The goal is a maximum atomic spin moment of 2.85 μB, within 0.05 μB. The candidates are 9 crystals with the cubic perovskite structure. We compute them one by one using PBE in VASP 6.6.1.

Earlier calculations already give the density of states near the Fermi level for each candidate. The table shows them.

```
candidate,DOS within 0.2 eV of the Fermi level (states/eV per atom)
CrPbO3,0.59
NdAlO3,1.38
YFeTe3,1.39
ScFeTe3,1.55
NdNiO3,1.66
SrRuS3,0.69
VPbO3,0.39
LaFeTe3,1.42
GaFeO3,0.37
```

Earlier results give us a hint for crystals with the cubic perovskite structure. Those with a higher density of states near the Fermi level mostly have a larger maximum atomic spin moment as well. We let this guide the choice.

We calculate SrRuS3 first and get 1.59 μB.

That is too low. So we want a crystal whose density of states near the Fermi level is higher. We take NdNiO3, with a density of states near the Fermi level of 1.66 states/eV per atom. It gives 2.86 μB.

That is close enough to the target. This crystal is the one, and it took two runs to find.